Searching crystals that contain silicon for a target band gap

Which of 13 crystals that contain silicon has a band gap of 4.208 eV, to within 0.200 eV? Calculations with r2SCAN0 in VASP 6.6.1, one candidate at a time, answer this. For the structures, we used geometries relaxed with r2SCAN.

We already have the mean atomic mass for all the candidates. It is given in the table below.

| candidate | structure | mean atomic mass (u) |
|---|---|---|
| Cd2SiSnAs4 | I-4 | 83.91 |
| SiO2 | Pccn | 20.03 |
| SiGeO4 | I4_1md | 27.45 |
| TiSiC2 | P3m1 | 24.99 |
| ScInSiGeO7 | P1 | 33.86 |
| Si7Sn | I-42m | 39.41 |
| ZrSiC2 | P3m1 | 35.83 |
| Hf2SiN4 | spinel | 63.01 |
| CaAu2SiS4 | I222 | 73.79 |
| Si3Sn | Fmm2 | 50.74 |
| Ca2AgAu3Si2S8 | P2 | 68.22 |
| Si3Ge | P2/m | 39.22 |
| Si7C | I-42m | 26.08 |

Previous results for crystals that contain silicon point to a trend: a higher mean atomic mass mostly comes with a smaller band gap. The search follows this trend.

Starting with Si3Sn, the result is 1.388 eV.

Since the value is too low, a crystal with a lower mean atomic mass comes next. That is TiSiC2, at 24.99 u, and it yields 2.761 eV.

Too low, then, so we look for a lower mean atomic mass and pick SiO2 (20.03 u). The result is 8.651 eV.

The search has ended without a match. Going by the results so far and the rule that guided the search, the crystal we are after should have a mean atomic mass between 20.03 u and 24.99 u, but none of the untried candidates falls in that range. The nearest result was for TiSiC2, at 2.761 eV.